I want to know at what biaxial strain in the (11-20) plane the band gap of Si3N4 (P6_3/m) comes to 4.329 eV, within 0.020 eV, and I determine this from PBEsol calculations run in CP2K 2026.2. Only the following settings can be run: -0.8, 0, +0.8 and +1.6 %.

The first run, at 0 %, gives 4.167 eV.

The result lies below the target. To see which way the value moves, I made a second run at +1.6 %. It comes out at 3.859 eV.

The straight line through the last two results meets the target at about -0.84 %. At -0.8 %, the closest setting, the result is 4.318 eV.

That is within tolerance, so I stopped there.

Below is a summary of each run mentioned so far, kept in the order they were made.

| strain (%) | band gap (eV) |
|---|---|
| 0 | 4.167 |
| 1.6 | 3.859 |
| -0.8 | 4.318 |